The task is to identify, from 12 crystals that contain magnesium, a crystal whose minimum direct gap equals 3.83 eV within 0.20 eV. I proceed candidate by candidate, calculating the minimum direct gap with HSE06@PBE in GPAW. The geometries come from an earlier relaxation with PBEsol.

For each candidate the mean atomic mass is already known. It is listed in the following table.

| candidate | mean atomic mass (u) |
|---|---|
| MgSiO3 (R-3) | 20 |
| LaLuMgSe4 (I4mm) | 93 |
| Mg2AsCl (P3m1) | 40 |
| MgSn4O5 (P6_3mc) | 58 |
| MgSnO3 (Pnma) | 38 |
| Mg3Cd5SeS7 (P3m1) | 59 |
| MgZnF4 (Cmmm) | 28 |
| MgZn2O3 (P-3m1) | 34 |
| Mg2Cd2TeSe3 (P3m1) | 80 |
| Mg4Zn3O7 (C2/m) | 29 |
| MgZnO2 (Amm2) | 30 |
| BaCaMgTeO6 (F-43m) | 43 |

Among crystals that contain magnesium, a higher mean atomic mass has mostly gone together with a smaller minimum direct gap in earlier results, and I let this guide my choice.

The search starts with LaLuMgSe4. Its minimum direct gap is 2.42 eV. The result is below the target. Moving to a lower mean atomic mass, I took Mg2Cd2TeSe3, at 80 u, which gives 1.75 eV. Contrary to expectation, Mg2Cd2TeSe3 moves the result away from the target. The mean atomic mass is thus only a partial guide, but I keep to the search. As the value is too low, I went on to Mg3Cd5SeS7, whose mean atomic mass of 59 u is lower. The calculation gives 2.08 eV. This is too low, so I turned to a crystal with a lower mean atomic mass: Mg2AsCl, whose mean atomic mass is 40 u. It gives 2.01 eV. The result for Mg2AsCl moved away from the target, contrary to the rule of thumb, so the mean atomic mass is evidently not all that matters. I continue the search nonetheless. Since the value falls short of the target, the next candidate should have a lower mean atomic mass. I chose MgSiO3 (20 u) and obtained 8.08 eV. The straight line through the previous two points meets the target at a mean atomic mass near 34 u. I chose MgZn2O3, at 34 u, as the nearest remaining candidate and found 3.75 eV. With 3.75 eV, MgZn2O3 lies within the tolerance of the target, and the search ends after six runs.